The question is: what biaxial strain in the (111) plane brings the band gap of LiCl (rock salt) to 6.1 eV, to within 0.1 eV? The calculations use PBE in FLEUR. The crystal structures were relaxed beforehand with a different method, PBEsol. Only the following settings can be used in a run: 0, +1, +2 and +3 %.

Run 1 is at 0 % and gives 6.6 eV. The result of the first run, made at the edge of the range of settings, was above the target. This leaves settings on one side only. Of these, +2 % is run next, with the result 6.3 eV. A linear estimate from the last two runs puts the target near +3.3 %. We use the closest available setting, +3 %. It gives 6.1 eV. No further runs are needed, because this value is within the tolerance. In total, the search took three runs.